The question here is which of 12 crystals of space group Cmcm has an effective hole mass of 0.329 mₑ, within 0.070 mₑ, where the effective hole mass is calculated with PBEsol in GPAW 26.7.0 one candidate at a time.

Below is the minimum direct gap of every candidate as obtained in earlier calculations.

```
candidate  minimum direct gap (eV)
MgSeO4                         3.2
Na2Si2Se5                      2.5
CsAuSe                         1.9
Na2CuP                         0.7
RbY2CuS4                       1.0
NaBBr4                         4.4
MgHgHF3                        3.2
Ta3N5                          1.4
NaY2CuS4                       1.0
CsAu2Br3                       1.4
SrZnTeO                        0.6
NaMgVO4                        3.6
```

The choice is guided by a pattern seen in earlier results for crystals of space group Cmcm: a larger minimum direct gap mostly comes with a larger effective hole mass.

For MgHgHF3, the first candidate, the calculation yields 2.006 mₑ.

Because the result is too high, we choose SrZnTeO next, whose minimum direct gap of 0.6 eV is smaller. Its value is 0.322 mₑ.

That matches the target of 0.329 mₑ closely enough, and this crystal is the one the search was after.